For ZnTe (P6_3mc), the pressure is sought at which the minimum direct gap comes to 2.80 eV (within 0.02 eV). Calculations with G0W0@r2SCAN in VASP were used for this. The crystal structures had been relaxed beforehand with HSE06, a different method from the one used here. It should be kept in mind that calculations are possible at 0, 1, 2 and 4 GPa and at no other settings.

A first calculation was made at 0 GPa, giving 2.42 eV. The first run was made at an extreme of the available settings, and its result was too low. Only settings on one side therefore remain, so 2 GPa was tried next. This gave 2.63 eV. A linear estimate from the last two runs puts the target at about 3.6 GPa. The closest setting available, 4 GPa, was used and gives 2.81 eV. That lies within the tolerance, and no further runs were needed.